This entry records the search for the biaxial strain in the (0001) plane at which the density of NbSi2B (R3m) reaches 4.87 g/cm³, within 0.01 g/cm³. Each run is a PET-OMAD-S calculation performed in UPET 0.3.1. Calculations are available only at the following settings: -1.5, 0, +1.5 and +3 %.

A first calculation at 0 % returns 4.92 g/cm³. So far the result is too high. It is known that stretching a crystal usually lowers its density. The search therefore moves to +3 %, which yields 4.84 g/cm³.

Linear estimation from the two latest results suggests a setting of about +1.9 %. The nearest one available, +1.5 %, returns 4.87 g/cm³. With this result inside the tolerance, the search is complete after three runs.